The question is which biaxial strain in the (001) plane brings the minimum direct gap of SiO2 (rutile) to 5.601 eV, within 0.040 eV. Calculations with PBE+D3(BJ) in Quantum ESPRESSO answer it. Structure relaxation used a different method: PBE. The available settings are -3, -1.5, 0, +1.5 and +3 %. No others can be run.

Starting at 0 % yields 5.082 eV. Too low. A probe at −3 % is needed to find the direction. It yields 5.586 eV. The value falls inside the tolerance. The search took two runs in all.